The task is to find, among 13 crystals of space group Cmmm, one with a formation energy of -1.0681 eV/atom, within 0.1000 eV/atom. Candidates are calculated one by one with r2SCAN in VASP.

The following table gives the mean atomic mass, known in advance, for all candidates:

```
candidate    mean atomic mass (u)
Al4CuPt2Ir                     94
Ba3Ni                         118
Zr4CN3                         52
Zn2CdCo6Si3                    57
BaPd3O4                        65
TiNbV2O8                       31
Al4RuMo                        51
Nb3WO8                         49
HfTiSi2                        71
NbW3                          161
AgMo                          102
ZrGeO4                         38
La3Al2FeO9                     45
```

The choice is guided by earlier results. For crystals of space group Cmmm, a higher mean atomic mass mostly means a higher formation energy.

Al4CuPt2Ir is calculated first and gives -0.8251 eV/atom.

Too high. Next comes BaPd3O4, whose mean atomic mass is lower at 65 u. Its result is -1.0500 eV/atom.

BaPd3O4 meets the target with -1.0500 eV/atom. That took two runs.